A target minimum direct gap among crystals that contain oxygen

The search here runs through 10 crystals that contain oxygen, looking for a minimum direct gap of 3.39 eV within 0.20 eV. Each candidate is calculated in turn with PBEsol+D3, using SIESTA 5.4.2.

Previous calculations supply the mean nearest-neighbour distance for all of the candidates, collected here.

```
candidate          mean nearest-neighbour distance (Å)
CO2 (C2/c)                                       1.378
BSbO4 (P6_422)                                   1.547
AlGaO3 (R-3)                                     1.882
Ba4As2O (I4/mmm)                                 2.867
CaCO3 (R-3c)                                     1.507
Al2O3 (R-3)                                      1.850
ZnIn2SnO6 (R3)                                   2.063
K2Li2I2O (I4/mmm)                                2.299
NaO (P-62m)                                      1.939
KLaSn2O6 (P4/mmm)                                2.195
```

For crystals that contain oxygen, earlier calculations suggest that the minimum direct gap is mostly smaller when the mean nearest-neighbour distance is larger. The choice of candidates follows that trend. A calculation for AlGaO3 opens the search and yields 4.09 eV. Too high, then. Next is ZnIn2SnO6, whose mean nearest-neighbour distance of 2.063 Å is larger, and it yields 1.13 eV. A straight line through the last two results puts the target at a mean nearest-neighbour distance of about 1.925 Å. Of the candidates left, NaO comes nearest (1.939 Å), and it gives 2.30 eV. In the end, no crystal turned up. Between 1.882 Å and 1.939 Å is where the mean nearest-neighbour distance of the sought crystal ought to fall, according to both the rule behind the search and the values obtained so far, but every candidate not yet tried lies outside that band. The best near miss was AlGaO3, at 4.09 eV.